Which pressure gives the wanted Fermi velocity for AgW3 (Cmmm)

The Fermi velocity of AgW3 (Cmmm) should come to 5.54 ×10⁵ m/s, within 0.01 ×10⁵ m/s. The question is which pressure achieves this. Runs with PBEsol in Elk 10.4.9 are used to find out. Settings are fixed in advance. They are 0, 1.5, 3 and 4.5 GPa, and runs are possible at these only.

The search starts at 0 GPa. The result is 5.44 ×10⁵ m/s. The first run used the setting at one end of the range. Its value was too low. Only settings on one side remain. The next run uses 1.5 GPa. It gives 5.49 ×10⁵ m/s. A linear estimate from the last two runs points to about 3.0 GPa. The closest setting that can be used is 3 GPa. The result there is 5.54 ×10⁵ m/s. The target is met. The search ends here, after three runs.